# A target electron affinity among films that contain antimony

The question is which of 8 films that contain antimony has an electron affinity of 4.336 eV, within 0.020 eV. I calculated the electron affinity with PBEsol in VASP, one candidate at a time. The atomic positions and cells were relaxed with r2SCAN first, and the calculations here were run on those structures.

For each candidate, the band gap is already available from earlier calculations:

| candidate | crystal structure | film | band gap (eV) |
|---|---|---|---|
| PbSbAsO6(11-20) | P312 | 5.2 Å | 2.96 |
| InSb(110) | zinc blende | 7.0 Å | 0.23 |
| CdSiSbN(11-20) | P3m1 | 9.8 Å | 0.68 |
| AlGa2In2Sb5(11-20) | R3m | 9.0 Å | 0.70 |
| Ga2SbAs(11-20) | P3m1 | 10.6 Å | 0.78 |
| In6SbAs2P3(10-10) | P31m | 19.5 Å | 0.46 |
| Al6SbAs3P2(010) | Cm | 12.1 Å | 1.36 |
| GaSb(10-10) | wurtzite | 7.6 Å | 0.51 |

The earlier results for films that contain antimony point to a trend: a larger band gap mostly goes along with a smaller electron affinity. That's what guides the choice here.

I started with InSb(110), which gives 4.414 eV. That's too high, so next is a crystal with a larger band gap: GaSb(10-10), at 0.51 eV. It gives 4.078 eV. Going by a straight line through the last two results, the target sits at roughly 0.29 eV in band gap. Next is In6SbAs2P3(10-10) (0.46 eV), the closest match left, at 4.338 eV. So the answer is In6SbAs2P3(10-10), with 4.338 eV (4.336 eV wanted), found after three runs.